## Searching films that contain zirconium for a wanted density of states near the Fermi level

We're looking through 8 films that contain zirconium for a density of states near the Fermi level of 0.427 states/eV per atom, with a tolerance of 0.030 states/eV per atom. The density of states near the Fermi level of each candidate is calculated with PBEsol in the unnamed plane-wave code as we go. Here is the mean nearest-neighbour distance for every candidate, taken from earlier calculations:

```
candidate         crystal structure                     film  mean nearest-neighbour distance (Å)
ZrTa2C3(11-20)                P-3m1                    9.6 Å                                 2.17
ZrTaCu(100)                    I4mm                    5.8 Å                                 2.64
ZrTiSi4(110)                   F222                    4.3 Å                                 2.46
ZrMn2(10-10)               P6_3/mmc                   12.6 Å                                 2.54
ZrTiSn2(100)                 Pmn2_1                    4.2 Å                                 2.81
Zr3C2N(10-10)                 P-31m                    9.7 Å                                 2.21
Zr2TaB6(10-11)                    –  13 Å, Ta at the surface                                 2.01
ZrTaNb2N4(11-20)               P3m1                    4.5 Å                                 2.03
```

Because earlier results for films that contain zirconium show a larger mean nearest-neighbour distance mostly paired with a higher density of states near the Fermi level, the mean nearest-neighbour distance guides which candidate to try. The first candidate is ZrMn2(10-10), and it gives 1.289 states/eV per atom. That is too high, so a crystal with a smaller mean nearest-neighbour distance comes next: Zr2TaB6(10-11), with a mean nearest-neighbour distance of 2.01 Å. It gives 0.165 states/eV per atom. Taking a straight line through the last two results, the target lands at a mean nearest-neighbour distance near 2.13 Å, so we try ZrTa2C3(11-20), at 2.17 Å, and get 0.346 states/eV per atom. If the change between the last two results were linear, the target would sit at a mean nearest-neighbour distance of about 2.24 Å. Among those left, Zr3C2N(10-10) is closest at 2.21 Å. It gives 0.437 states/eV per atom. That matches 0.427 states/eV per atom, so the search ends here after four runs.